Searching among crystals of space group P2_1/c for a crystal with a chosen formation energy

Among 10 crystals of space group P2_1/c, one with a formation energy of -1.30 eV/atom within 0.10 eV/atom is sought. The calculations use PBEsol in VASP, one candidate at a time. Each candidate's volume per atom, taken from earlier calculations, appears in the following table.

```
candidate  volume per atom (Å³)
PbPTe3                    30.30
CaLa2TiO6                 13.34
YTaO4                     12.99
Sn2O3                     13.89
Ca2TaBiO6                 13.76
K2Cd2O3                   18.13
Na2Zn2S3                  21.04
OsSbSe                    19.83
SnTe2O6                   17.38
K2SnCl6                   28.08
```

Earlier results for crystals of space group P2_1/c show that those with a larger volume per atom mostly have a higher formation energy. This guides the choice among the candidates. The first candidate is OsSbSe, with a formation energy of -0.22 eV/atom. Since the result is above the target, Sn2O3 is chosen next for its smaller volume per atom of 13.89 Å³. Its result is -1.58 eV/atom. The value lies below the target. A candidate with a larger volume per atom is needed. SnTe2O6, at 17.38 Å³, gives -1.30 eV/atom. Here the result is within the tolerance around the target -1.30 eV/atom, so this is the crystal sought.